The aim was to find the biaxial strain in the (010) plane for which KLiTa2O6 (C2) has a mean nearest-neighbour distance of 2.0747 Å, to a tolerance of 0.0010 Å. Calculations were carried out with SevenNet-0 in SevenNet 0.13.0. Runs are available at -1, 0, +1 and +2 % and at no other settings.

We began at 0 %, which yielded 2.0577 Å. It is known that stretching a crystal usually moves its atoms apart. With the current value too low, the search moved to +2 %, where the result was 2.0751 Å. With this value inside the tolerance, the search was concluded.